The biaxial strain in the (001) plane at which the minimum direct gap of Ba2HfSe2S2 (I4/mmm) reaches 1.393 eV, within 0.008 eV, is sought. It is determined by calculations with HSE06 in the unnamed plane-wave code. Only the settings -1.2, 0, +1.2 and +2.4 % can be used for runs.

The initial run is carried out at 0 % and gives 1.444 eV. As the result is too high and a single run does not indicate the direction, a second calculation is performed at +1.2 %, yielding 1.499 eV. A linear estimate from the last two results places the target near −1.1 %. The closest setting available is −1.2 %, which yields 1.390 eV. The target of 1.393 eV is thus reached within the tolerance, and the search ends here.